The task is to find the pressure at which LuSc2AlO6 (P-6m2) has a lattice parameter c of 11.696 Å. A result within 0.008 Å counts. We use r2SCAN in VASP. The available settings are 0, 1.5, 3 and 6 GPa. No values in between can be computed here.

The first run is at 1.5 GPa. It gives 11.741 Å. We are too high at the moment. Recall that pressure usually shortens the lattice parameters. This points us to 3 GPa, which gives 11.701 Å. The result lies within the tolerance. The search is over after two runs.